# What biaxial strain in the (0001) plane gives TaNbAl10 (P312) the mean nearest-neighbour distance we are after

Our target is a mean nearest-neighbour distance of 2.7763 Å for TaNbAl10 (P312), within 0.0007 Å, and the setting to vary is the biaxial strain in the (0001) plane. Each run is an r2SCAN calculation in VASP. The calculations can only be run at a fixed set of settings, however: 0, +0.75, +1.5 and +2.25 %.

The opening run is made at 0 % and returns 2.7820 Å. The search began at an extreme setting, and the result came out too high. That leaves settings on one side only. Trying +1.5 % next gives 2.7745 Å. Because the target falls between the results for 0 % and +1.5 %, the next setting is +0.75 %, which lies between them. It gives 2.7778 Å. The target of 2.7763 Å falls in the gap between two neighbouring settings, +0.75 % and +1.5 %, and neither result is within the tolerance. The search therefore stops with +0.75 % as the closest, at 2.7778 Å. Drawing a straight line between the two results suggests the target would be met at about +1.09 %.